For K2PdC2 (P-3m1), which strain along [0001] under uniaxial stress gives a volume per atom of 23.701 Å³? A result within 0.030 Å³ counts. We find out with rSCAN in GPAW 26.7.0. The calculations can be done at -1.2, 0, +1.2 and +2.4 %. No other settings are available.

The first try is at 0 %, and it gives 23.536 Å³. The last value was too low. Since stretching a crystal usually gives it more volume, the right move is toward +2.4 %. The result there is 23.871 Å³. Using a straight line through the last two runs, we expect the target near +1.2 %. The closest setting is +1.2 %, and it gives 23.704 Å³. That is within the tolerance, so the search stops here.